From 11 crystals of three elements, a crystal is to be identified whose formation energy is 0.713 eV/atom, within 0.080 eV/atom. The formation energy is obtained one candidate at a time from PBE calculations in CP2K. Earlier calculations give the following values of volume per atom for the candidates.

```
candidate                  volume per atom (Å³)
Si3Pb4C (P3m1)                            28.51
Si5GeSn2 (Pmm2)                           24.39
Ta5NbN3 (Cm)                              13.36
TiBiO3 (cubic perovskite)                 12.58
Al3As2P (P3m1)                            22.66
TaSi2C3 (Imm2)                            11.63
AlBO3 (R-3c)                               8.19
ZrMoC2 (R-3m)                             11.63
Ga2AsP (F-43m)                            22.45
TaW2Mo (P2/m)                             16.42
NaSbS2 (R-3m)                             23.50
```

Among crystals of three elements, a larger volume per atom has in earlier results mostly gone with a higher formation energy, and the search is guided accordingly. For Ga2AsP, the first candidate, the calculation gives -0.395 eV/atom. As the value falls short of the target, the next candidate should have a larger volume per atom. This is Si5GeSn2, at 24.39 Å³, which gives 0.119 eV/atom. A straight line through the last two results puts the target at a volume per atom of about 26.63 Å³. Of the crystals left, Si3Pb4C comes nearest, with 28.51 Å³. It gives 0.758 eV/atom. This crystal is therefore the one sought, and the search ends.